**Search over biaxial strain in the (001) plane for a target density of states near the Fermi level in TiMo (Cmmm)**

Task: find the biaxial strain in the (001) plane at which the density of states near the Fermi level of TiMo (Cmmm) reaches 1.10 states/eV per atom, within 0.01 states/eV per atom. Calculations use PBE in FLEUR. Relaxation of the structures had been done separately with LDA. No settings other than -1.5, -0.75, 0, +0.75 and +1.5 % can be run.

At 0 %, the first calculation yields 1.07 states/eV per atom.

Too low. With one point the trend is unknown, so -0.75 % is tried next, giving 1.10 states/eV per atom. This agrees with the target within tolerance, which ends the search.